Tuning the electron affinity of Al2AsP (R3m) through the thickness of a film with (11-20) faces

The aim is to find the thickness of a film with (11-20) faces that brings the electron affinity of Al2AsP (R3m) to 4.867 eV within 0.020 eV. We calculate this with LDA in VASP. All crystal structures are relaxed beforehand with PBEsol. We compute this quantity only at 5.9, 9.9, 13.8 and 17.7 Å.

The search begins at 17.7 Å, which yields 4.727 eV.
Because the first run sits at an extreme setting and its value falls short of the target, every remaining candidate lies on one side. The next run uses 9.9 Å and yields 4.878 eV.
This result lies within the tolerance, and the search ends.